### Finding the share of P replaced by As that gives AlP (zinc blende) the wanted mean nearest-neighbour distance

At what share of P replaced by As does the mean nearest-neighbour distance of AlP (zinc blende) come to 2.4006 Å, within 0.0050 Å? This is settled by calculations with VASP 6.6.1 using PBEsol. In practice this question can only be addressed at 0, 25, 50, 75 and 100 %, since these are the only settings at which runs are possible.

The search begins at 25 %, where the result is 2.3845 Å.

Being too low, the value calls for a second run to find the direction, and at 50 % this yields 2.3999 Å. As this result falls within the tolerance around the target of 2.4006 Å, the search stopped at this point.